# BeCu (CsCl type) and the share of Be replaced by Zn needed for a target Grüneisen parameter

We look for the share of Be replaced by Zn that brings the Grüneisen parameter of BeCu (CsCl type) to 1.70, within 0.04, using PBEsol calculations in VASP. Only the settings 0, 33.3, 66.7 and 100 % are available for calculation.

Starting at 33.3 %, we get 1.92. Too high. To find the direction, we add a run at 100 % and obtain 2.41.

A linear estimate from the last two results points to about 3 %. We run the closest setting, 0 %, and get 1.70. That is within the tolerance, so the search stops here.

Every run mentioned so far appears in the table below, listed in the order it took place.

| share replaced (%) | Grüneisen parameter at 300 K |
|---|---|
| 33.3 | 1.92 |
| 100 | 2.41 |
| 0 | 1.70 |